I sought, among 8 crystals of two elements, a crystal with an effective hole mass of 1.394 mₑ within 0.050 mₑ. The effective hole mass was computed with LDA in GPAW 26.7.0, one candidate at a time. I did not relax the structures with the method used for the properties but beforehand, with r2SCAN. For each candidate I already have the band gap from previous calculations, which the following table lists.

```
candidate  structure  band gap (eV)
SnC7           P-43m          1.512
Ge7C5             R3          0.480
Nb2O5           Pbam          2.562
Ga3Ru       P4_2/mnm          0.352
Ga3Os       P4_2/mnm          0.646
TiO2            Pbcn          2.599
SiGe2           Imma          0.342
CeO2        fluorite          1.857
```

For crystals of two elements, previous results indicate that the effective hole mass is mostly larger when the band gap is larger. This tells me which candidate to take next.

1. The search starts with SnC7. Its effective hole mass is 0.372 mₑ.
2. As the value is too low, I went on to Nb2O5, whose band gap of 2.562 eV is larger. The calculation gives 3.992 mₑ.
3. On a linear estimate, the target corresponds to a band gap of about 1.808 eV. Among the candidates not yet tried, CeO2 is closest with 1.857 eV. Its result is 1.372 mₑ.

This is the crystal I was looking for, so the search ends here, after three runs.